### Search among crystals that contain tellurium for a target minimum direct gap

Which of 10 crystals that contain tellurium reaches a minimum direct gap of 0.41 eV? A deviation of up to 0.03 eV is accepted. The candidates are calculated one after the other, using PBE in GPAW. The calculations used structures relaxed earlier with r2SCAN.

The mean atomic mass is available for all candidates. The table shows it.

| candidate | structure | mean atomic mass (u) |
|---|---|---|
| ZnCdTe2 | P-4m2 | 108.25 |
| Cd3TeSe2 | P6_3mc | 103.80 |
| Zn3HgTe4 | P3m1 | 113.39 |
| Zn3CdTe2S2 | Cmm2 | 78.48 |
| ZnCd2Te3 | Imm2 | 112.17 |
| GeTe | R3m | 100.11 |
| Be4HgTe5 | I-4 | 87.46 |
| SnPb2Te2Se | Imm2 | 144.55 |
| MgCd2Te2Se | Cm | 97.22 |
| Zn5Te4Se | Imm2 | 91.63 |

Earlier results cover crystals that contain tellurium. Within this group, the minimum direct gap is mostly smaller when the mean atomic mass is higher. This trend guides the next choice.

The first calculation is for Be4HgTe5. The result is 2.27 eV. The value lies above the target. So the next candidate should have a higher mean atomic mass. SnPb2Te2Se is chosen, at 144.55 u. Its result is 0.21 eV. The value lies below the target. So the next candidate should have a lower mean atomic mass. Zn3HgTe4 is chosen, at 113.39 u. Its result is 0.42 eV. The tolerance is met. This crystal is the result of the search.